## Finding the strain along [010] under uniaxial stress at which Cs2Tl2Br3Cl3 (Fmm2) reaches a target uniaxial stress

The goal is a uniaxial stress of -0.62 GPa for Cs2Tl2Br3Cl3 (Fmm2), within 0.06 GPa, by adjusting the strain along [010] under uniaxial stress. The runs below were done with PBEsol in VASP. Of all the settings one might want, only -1.6, -0.8, +0.8 and +1.6 % can actually be computed.

At -0.8 % the result is -0.29 GPa. The value so far is too high. Since more stretching needs more tensile stress, the next setting to try is -1.6 %, which gives -0.60 GPa. That falls within the tolerance around the target, which ends the search.